**Finding the biaxial strain in the (100) plane that gives InAg6Sn (Pmm2) the wanted density**

At which biaxial strain in the (100) plane does the density of InAg6Sn (Pmm2) come to 9.482 g/cm³, within 0.008 g/cm³? We answer this with r2SCAN calculations in the unnamed plane-wave code. We can only run the calculation at 0, +0.5, +1 and +1.5 %.

The starting point is 0 %, with a result of 9.537 g/cm³.

The value so far is too high. Since stretching a crystal usually lowers its density, the next setting to try is +1 %, which gave 9.430 g/cm³.

Drawing a straight line through the last two results puts the target at about +0.51 %. We run at +0.5 %, the closest setting available, and get 9.482 g/cm³.

That falls within the tolerance, which finishes the search after three runs.

To keep things easy to follow, all runs are collected below in the order they were done.

```
strain (%)	density (g/cm³)
0	9.537
1	9.430
0.5	9.482
```